The question is which pressure gives Mo (bcc) a Fermi velocity of 8.438 ×10⁵ m/s, allowing 0.006 ×10⁵ m/s. It is settled by r2SCAN calculations in VASP 6.6.1. Of all possible settings, only 0, 1.5, 3 and 4.5 GPa are covered by calculations.

The first run, at 0 GPa, gives 8.393 ×10⁵ m/s. Too low a value at the very first setting, which lies at one end of the range, leaves settings on one side only. Of these, 3 GPa is tried next and gives 8.474 ×10⁵ m/s. The last two runs, joined by a straight line, point to roughly 1.7 GPa. 1.5 GPa is the closest setting available and yields 8.434 ×10⁵ m/s. The search is complete after three runs, since the result lies within the tolerance.